# Setting the biaxial strain in the (100) plane so that Ti2N (I4_1/amd) has the required mean nearest-neighbour distance

Find the biaxial strain in the (100) plane that brings the mean nearest-neighbour distance of Ti2N (I4_1/amd) to 2.0790 Å within 0.0020 Å. Calculations use GFN1-xTB in tblite. Restrict the search to -3, -2, -1 and 0 %, since these are the only settings at which runs can be carried out.

At -2 % the result is 2.0638 Å. The value so far is too low. Since stretching a crystal usually moves its atoms apart, the next setting to try is -1 %, which gives 2.0756 Å.

The step was in the correct direction yet fell short, so we move further, to 0 %, and obtain 2.0796 Å. This is within the tolerance of the target, so the search ends here.